Target formation energy within a group of crystals of space group R-3c

Target: a formation energy of -2.60 eV/atom, within 0.10 eV/atom. Candidates: 13 crystals of space group R-3c. Each is calculated in turn with MACE-MPA-0 in MACE.

From earlier calculations, the candidates have the following values of volume per atom.

```
candidate,volume per atom (Å³)
AlCl3,21.5
BaMgC2O6,12.8
ZnSe3C,21.6
HfZnO3,12.1
Na3CuO2,15.2
LuAl7Au3,17.9
LuGaO3,11.0
Al5Cu,15.6
Rh2O3,10.9
NdAlO3,10.9
LiNbO3,11.2
Zr3N,18.2
SrZrO3,14.4
```

For crystals of space group R-3c, volume per atom and formation energy mostly rise together: a larger volume per atom, a higher formation energy. This guides which candidate comes next.

Run 1 is AlCl3. Its formation energy comes out as -1.46 eV/atom.

Too high. Next is a crystal with a smaller volume per atom, LuAl7Au3 at 17.9 Å³. Result: -0.49 eV/atom.

The result for LuAl7Au3 moved away from the target, against the rule of thumb. So the volume per atom is not all that counts. The search goes on. Since the value lies above the target, we take LiNbO3, whose volume per atom is smaller at 11.2 Å³. Its result is -2.61 eV/atom.

This is the crystal searched for. The search ends.